For Si3Ge (R3m), we look for the pressure at which the minimum direct gap comes to 1.169 eV, within 0.007 eV. Each run is a calculation with PBEsol in GPAW. Calculations are available only at the following settings: 0, 1, 2, 3 and 4 GPa.

The search begins at 0 GPa, where the result is 1.062 eV.

Since the first run already sat at one end of the range of settings and its value was too low, the remaining candidates all lie on one side of it. Of these, 1 GPa comes next, and it gives 1.101 eV.

From a straight line through the two most recent results, the target lies at about 2.7 GPa. So the next run is at 3 GPa, the nearest available setting. It gives 1.174 eV.

The result lies within the tolerance, so no further runs are needed.